Among crystals of space group C2/m that contain cobalt, a crystal with the wanted mean nearest-neighbour distance

This search covers 12 crystals of space group C2/m that contain cobalt and looks for a mean nearest-neighbour distance of 2.480 Å within 0.006 Å, using MEAM as implemented in LAMMPS for one candidate after another.

The table below lists the mean atomic mass of each candidate, which is already known.

```json
[
  {"candidate": "MnCo", "mean atomic mass (u)": 56.94},
  {"candidate": "Al8Co3", "mean atomic mass (u)": 35.70},
  {"candidate": "CoPd", "mean atomic mass (u)": 82.68},
  {"candidate": "CoCu", "mean atomic mass (u)": 61.24},
  {"candidate": "Co3Pd2", "mean atomic mass (u)": 77.93},
  {"candidate": "MnFe2Co", "mean atomic mass (u)": 56.39},
  {"candidate": "CoNi5", "mean atomic mass (u)": 58.73},
  {"candidate": "Co3Ni2", "mean atomic mass (u)": 58.84},
  {"candidate": "FeCo", "mean atomic mass (u)": 57.39},
  {"candidate": "FeCo3", "mean atomic mass (u)": 58.16},
  {"candidate": "CoCu2", "mean atomic mass (u)": 62.01},
  {"candidate": "Co3Pd", "mean atomic mass (u)": 70.80}
]
```

Earlier results tell us that for crystals of space group C2/m that contain cobalt, the mean nearest-neighbour distance is mostly larger when the mean atomic mass is higher. That guides the choice here. Our first calculation is for Co3Pd2: 2.578 Å. The result is above the target. We move to a lower mean atomic mass and pick CoNi5 (58.73 u), which gives 2.493 Å. A straight line through the last two results puts the target at a mean atomic mass of about 55.79 u. Of the candidates left, MnFe2Co comes nearest (56.39 u), and it gives 2.440 Å. Since we fell short, we look for a higher mean atomic mass. FeCo3, at 58.16 u, gives 2.483 Å. This is close enough to the target of 2.480 Å, and the search ends with this crystal after four runs.